Goal: find the shear strain between [100] and [010] at which the band gap of Al4Ga2Sb3As3 (Cm) reaches 1.39 eV, within 0.01 eV. Calculated with PBE0@PBE in GPAW. Before these runs, all structures were relaxed with PBEsol. We can compute at 0, +2.25, +4.5 and +6.75 % and at no other settings.

Run 1, at 0 %, gives 1.66 eV. Too high at the first run, which sat at the edge of the settings. So we can only go one way. The next run uses +2.25 %. Result: 1.62 eV. Good direction. Not enough. Tried +6.75 %: 1.40 eV. Close enough to 1.39 eV. Search done after three runs.